The runs below search for the strain along [0001] under uniaxial stress that gives NaN3 (R-3m) a minimum direct gap of 5.732 eV, allowing 0.010 eV either way. They were done with HSE06@PBE in GPAW 26.7.0. All crystal structures in this set come from an earlier relaxation with r2SCAN. Within this data set, results can only be looked up at 0, +1, +2 and +3 %.

A first run is made at +3 %. It gives 5.608 eV. The search started at one end of the available settings. That first value is too low, so the remaining candidates all lie on one side, and +2 % comes next. Its result is 5.659 eV. Drawing a straight line through the last two results puts the target near +0.6 %. The closest setting that can be used is +1 %, and it gives 5.712 eV. Moving further in the same direction, the run at 0 % gives 5.768 eV. No setting meets the tolerance. The target of 5.732 eV lies between the results for 0 % and +1 %, which are neighbouring settings, but neither result is close enough. The closest is +1 %, with 5.712 eV. A straight line between the two results reaches 5.732 eV at about +0.6 %.